For AlGaIn2As4 (P-42m), the share of As replaced by P is sought at which the lattice parameter a equals 5.8165 Å to within 0.0100 Å. The calculations use r2SCAN in VASP. The runs are restricted to the settings 0, 25, 50, 75 and 100 %. Intermediate values cannot be computed.

The initial run at 50 % gives a value of 5.7684 Å. The value is too low, but a single run does not indicate the direction. A second run at 25 % gives 5.8210 Å. The result lies within the tolerance of the target value, so the search is complete after two runs. Interpolating between the runs gives about 27.1 % for a value of exactly 5.8165 Å.